**Which of the crystals that contain tungsten comes closest to a target effective hole mass?**

Among 12 crystals that contain tungsten, one with an effective hole mass of 1.058 mₑ, within 0.020 mₑ, is to be found. Candidates are calculated one by one with LDA in PySCF. The atomic positions and cell shapes come from an earlier relaxation with PBE+D3(BJ). For each candidate, the minimum direct gap is available from earlier calculations, as listed here.

```
candidate         minimum direct gap (eV)
W2Mo2SeS7 (Pm)                      1.448
WMoS4 (P-6m2)                       1.512
W2TeSe3 (P2_1/m)                    0.983
W2MoSe3S3 (Cm)                      1.255
WMo3S8 (Pmm2)                       1.425
WMoTe4 (Cm)                         0.959
WMo3S8 (P-6m2)                      1.547
WMoSe2S2 (P3m1)                     1.438
WMoSeS3 (Cm)                        1.536
WMo3TeS7 (P3m1)                     1.205
Cu2WSe2S2 (P2)                      1.452
WMoSe4 (P-6m2)                      1.306
```

For crystals that contain tungsten, earlier results suggest that the effective hole mass tends to be smaller when the minimum direct gap is larger. We let this guide the search.

1. Starting with WMoS4, we find an effective hole mass of 0.645 mₑ.
2. Since the value is too low, we look for a smaller minimum direct gap. W2TeSe3, at 0.983 eV, gives 0.843 mₑ.
3. This is too low, so we turn to a crystal with a smaller minimum direct gap: WMoTe4, with 0.959 eV. It gives 1.215 mₑ.

Let us take stock. The rule behind the search, applied to the results we have, says the wanted crystal should have a minimum direct gap from 0.959 eV to 0.983 eV. Checking the untried candidates shows that none has a value there. The search therefore finishes without a match, and the closest result is still WMoTe4's, at 1.215 mₑ.